**Selecting among crystals that contain iron by mean nearest-neighbour distance**

The question is which of 13 crystals that contain iron has a mean nearest-neighbour distance of 1.598 Å, within 0.030 Å. The mean nearest-neighbour distance is calculated with PBEsol in the unnamed code, for one candidate at a time. The following table gives the mean atomic mass of every candidate. This property is known in advance.

| candidate | mean atomic mass (u) |
|---|---|
| MnFeF6 (R-3) | 28.1 |
| Fe2Ni4PdIr (Pmmm) | 80.6 |
| Mn3FeNi7Pt5 (P2) | 100.4 |
| FeCo3 (P-6m2) | 58.2 |
| FeCoPt6 (P4mm) | 160.7 |
| Al3Fe4Ni (Cmmm) | 45.4 |
| InFe3C (Pm-3m) | 58.9 |
| FeNi2C (Cc) | 46.3 |
| FeSO4F (C2/c) | 24.4 |
| SrHfFe2O6 (Imm2) | 47.4 |
| FeCu3Se4 (P-43m) | 70.3 |
| MgFeF4 (Cmmm) | 26.0 |
| Fe2Pb (P6_3/mmc) | 106.3 |

Earlier work on crystals that contain iron gives a rule. A higher mean atomic mass mostly means a larger mean nearest-neighbour distance. The search follows this rule. The search begins with Al3Fe4Ni, which gives 2.415 Å. The result is too high. The next candidate is MgFeF4, with a lower mean atomic mass of 26.0 u. It gives 1.996 Å. Since this is too high, FeSO4F is chosen next. Its mean atomic mass, 24.4 u, is lower. It gives 1.615 Å. That matches the target. No further crystal needs to be checked.